Search over 13 sheets that contain platinum for a minimum direct gap of 0.91 eV within 0.05 eV. Method: LDA in SIESTA, one candidate per run. Known mean nearest-neighbour distances of the candidates, from earlier calculations:

```
candidate,form,mean nearest-neighbour distance (Å)
Pt3Se5S,single layer,2.4630
PtSe2,"parallel, Se over a deeper Se",2.5152
PtAsF,single layer,2.3146
PtSnS4,single layer,2.4144
PtS2,single layer,2.3761
ZrPtSnSe6,single layer,2.5707
PtO2,single layer,2.0157
PtSnSe4,single layer,2.5543
HfPtTe2Se2,single layer,2.5984
PdPtS4,single layer,2.3635
Pt2SnSe3S3,2 layers,2.4404
PtSn2S6,single layer,2.4606
HfPtSe3S,2 layers,2.4848
```

Earlier results for sheets that contain platinum show that those with a larger mean nearest-neighbour distance mostly have a smaller minimum direct gap. This guides the choice. Start with PtSnS4: 1.67 eV. Too high, hence HfPtTe2Se2, with mean nearest-neighbour distance 2.5984 Å, which is larger. It gives 0.66 eV. A straight line through the last two results puts the target at a mean nearest-neighbour distance of about 2.5529 Å. Nearest among those left is PtSnSe4 (2.5543 Å), which gives 1.24 eV. Linear estimate from the last two results: mean nearest-neighbour distance about 2.5794 Å. Closest remaining: ZrPtSnSe6 at 2.5707 Å, result 0.97 eV. After four runs, the search ends without a match for 0.91 eV. By the results and the guiding rule, the mean nearest-neighbour distance should fall between 2.5707 Å and 2.5984 Å. No untried candidate has a mean nearest-neighbour distance there. The nearest result was that of ZrPtSnSe6, at 0.97 eV.